Using PBEsol in SIESTA 5.4.2, I searched for the biaxial strain in the (10-10) plane at which Ni3Mo2P (P6_3/mmc) has a mean nearest-neighbour distance of 2.373 Å, within 0.002 Å. Keep in mind that calculations could only be done for -2.25, -1.5, -0.75 and 0 %.

The first run, at 0 %, gives 2.415 Å. Given that stretching a crystal usually moves its atoms apart and that the result is too high, -0.75 % is next. That run returned 2.402 Å. Linearly, the last two runs point to about -2.42 %. I used -2.25 %, the nearest setting, and got 2.374 Å. With that, the target is met within tolerance and no further runs are needed.